Goal: a minimum direct gap of 2.30 eV for Al2SeS (P-6m2), within 0.01 eV, by varying the biaxial strain in the (0001) plane. All runs use LDA in Quantum ESPRESSO. All calculations use structures relaxed earlier with PBE+D3(BJ). Only the settings -2.25, -1.5, -0.75 and 0 % are available for runs.

The search starts at 0 % with a result of 2.18 eV. Result of the first run, at the edge of the range: too low. The search therefore moves to the only side left and runs -1.5 %, obtaining 2.28 eV. The last step went the right way but not far enough, so the next run is at -2.25 %, further on. It gives 2.30 eV. Result at -2.25 %: 2.30 eV. This meets the target, and the search ends after three runs.